### On the biaxial strain in the (111) plane required for a given minimum direct gap of Li2O (antifluorite)

This section seeks the biaxial strain in the (111) plane that brings the minimum direct gap of Li2O (antifluorite) to 5.468 eV within 0.020 eV, using a series of PW91 calculations in PySCF 2.15.1. Prior to these calculations, all structures were relaxed with PBEsol. The set of settings at which calculations were possible is limited to -1.6, -0.8, 0, +0.8 and +1.6 %.

The first calculation, at 0 %, gives 5.401 eV. The result falls short of the target, but one run alone does not show which way to move. A second run at +0.8 % gives 5.289 eV. A straight line through the preceding two runs meets the target at approximately -0.48 %. Since -0.8 % is the nearest setting available, the calculation is made there, giving 5.479 eV. With this result inside the tolerance, the search is complete after three runs.

The complete sequence of runs is given in the table that follows, beginning with the earliest.

```
strain (%)  minimum direct gap (eV)
0                             5.401
0.8                           5.289
-0.8                          5.479
```